I search 10 crystals that contain palladium for a mean nearest-neighbour distance of 2.57 Å, within 0.01 Å, calculating each candidate in turn with r2SCAN in VASP 6.6.1. I start from the known mean atomic mass of the candidates, listed here.

\begin{tabular}{lrr}
\hline
candidate & structure & mean atomic mass (u) \\
\hline
AuPdSn8 & P2/c & 125.3 \\
Pd2Pt4Si2Ge & Immm & 124.7 \\
LiGaPdCl6 & P-31c & 44.0 \\
Cs2Pd3Se4 & Fmmm & 100.1 \\
PdPtSbI & P3m1 & 137.5 \\
Pd2Ru3Si3Ge2 & Cmmm & 74.6 \\
Ni3Cu2PdSn2 & Pn-3m & 80.9 \\
Pd3Mo2 & Cmcm & 102.2 \\
LaPd5 & P6/mmm & 111.8 \\
Pd6Si2Ge & P-62m & 85.3 \\
\hline
\end{tabular}

In earlier results for crystals that contain palladium, the mean nearest-neighbour distance was mostly larger when the mean atomic mass was higher. This guides the search. My first run is for AuPdSn8, and the result is 2.83 Å. Above the target. A crystal with a lower mean atomic mass comes next, Pd2Ru3Si3Ge2 with 74.6 u, giving 2.57 Å. That matches the target of 2.57 Å within the tolerance, and I stop after two runs.